## Screening crystals of space group P2/m for a target volume per atom

Among 13 crystals of space group P2/m, one with a volume per atom of 9.6 Å³, within 0.4 Å³, is sought. The volume per atom is obtained with LDA in SIESTA 5.4.2, one candidate per run.

The candidates and their known mean atomic mass are as follows.

| candidate | mean atomic mass (u) |
|---|---|
| HfPtSe2S2 | 99.27 |
| TiPtS4 | 61.86 |
| Nb7MoN8 | 53.65 |
| Au3PdSb | 163.82 |
| VMo3N4 | 49.35 |
| Al6CoCu4Rh | 48.16 |
| HfTaC2 | 95.87 |
| ScAl2InN4 | 33.72 |
| TaNbC | 95.29 |
| CoNi2Pd | 70.68 |
| GaCd4CuO6 | 56.58 |
| ZrPtSe2S2 | 84.73 |
| TiPtSe2S2 | 77.50 |

To steer the search, the trend from earlier results for crystals of space group P2/m is used. Where the mean atomic mass is higher, the volume per atom is mostly larger as well.

1. The search starts with TiPtS4, which gives 17.5 Å³.
2. To bring the value down, ScAl2InN4 is calculated next, with a lower mean atomic mass of 33.72 u. It yields 9.9 Å³.

After two runs, ScAl2InN4 gives 9.9 Å³ and meets the target.